**Finding the pressure that gives Ni2Cu3AgSn2 (Amm2) a chosen lattice parameter b**

We want the lattice parameter b of Ni2Cu3AgSn2 (Amm2) to come to 5.6196 Å, within 0.0100 Å, and ask which pressure achieves this. The answer comes from MACE-MPA-0 calculations in MACE. Only the settings 0, 4, 8, 12 and 16 GPa are open to calculation, and no values in between can be tried.

Our first calculation is made at 16 GPa. It gives 5.4830 Å.
So far the value is too low. Physics gives a clear hint here: pressure usually shortens the lattice parameters. Following that hint, we move to 12 GPa and obtain 5.5200 Å.
A straight line through the last two runs reaches the target at about 1.2 GPa. The nearest setting available is 0 GPa, which gives 5.6851 Å.
A linear estimate from the last two runs puts the target near 4.8 GPa. The nearest setting we can use is 4 GPa, and it gives 5.6160 Å.
That is close enough to the target of 5.6196 Å, so we stop.